**Picking a crystal from the crystals with the rock-salt structure by its static permittivity**

Goal: among 9 crystals with the rock-salt structure, one with a static permittivity of 7.1, within 0.2. I run PBE in VASP on the candidates one after the other.

I collected the band gap of the candidates from earlier calculations:

```
candidate  band gap (eV)
KBr                4.306
MgSe               1.754
CsBr               4.259
RbF                5.507
SrTe               1.768
CsF                5.260
SrS                2.500
KCl                5.044
RbBr               4.185
```

Earlier results for crystals with the rock-salt structure show that those with a larger band gap mostly have a lower static permittivity. I use this to choose the next candidate. First run: CsF, with a static permittivity of 10.5. Too high. I moved to RbF, whose band gap is larger (5.507 eV), and got 7.2. Good enough: this crystal meets the target, and it took two runs.